The question is which of 16 crystals of space group Pnma reaches a formation energy of −0.800 eV/atom, to within 0.090 eV/atom. Each candidate is calculated separately with PBE+D3(BJ), using CP2K.

Earlier calculations give the volume per atom of each candidate, as listed below.

\begin{tabular}{lr}
\hline
candidate & volume per atom (Å³) \\
\hline
Li2HIO & 18.312 \\
BiSI & 30.174 \\
SrInSn & 30.246 \\
SrGaIn & 26.339 \\
Cs3LiGe4 & 34.878 \\
BaCl2 & 29.922 \\
Li2HClO & 14.559 \\
K3LiGe4 & 28.444 \\
Sb2Te3 & 32.522 \\
SrInGe & 26.704 \\
BiSCl & 25.466 \\
AlHO2 & 7.363 \\
Rb3LiGe4 & 31.502 \\
Sb2Se3 & 26.847 \\
CdSnO3 & 12.662 \\
SrInPb & 31.846 \\
\hline
\end{tabular}

The choice is guided by earlier results for crystals of space group Pnma. In these, the crystals with a larger volume per atom mostly also have a higher formation energy. The first calculation is for CdSnO3 and gives −1.327 eV/atom. Too low. Following the rule of thumb, we pick Li2HIO, with a larger volume per atom of 18.312 Å³. The result is −1.563 eV/atom. Against the expected tendency, Li2HIO moved the result away from the target. The volume per atom alone does not determine the outcome. The search goes on. To raise the result, we choose a larger volume per atom. The candidate BiSCl (25.466 Å³) gives −0.752 eV/atom. No further crystals need to be checked, because this result is within the tolerance. This crystal is the one that was looked for.